Tuning the Young's modulus of AlP (zinc blende) by share of P replaced by N

The aim of this search is to find the share of P replaced by N at which the Young's modulus of AlP (zinc blende) reaches 151 GPa, within 5 GPa. Each setting is checked by a calculation with PBEsol in VASP. Runs are possible only at the following settings: 0, 25, 50, 75 and 100 %.

The search begins at 75 %, where the calculation gives 209 GPa. The value lies above the target. Since one run alone does not reveal the direction, a second run is made at 50 %, which gives 153 GPa. This result lies within the tolerance around the target of 151 GPa, so the search stops here after two runs.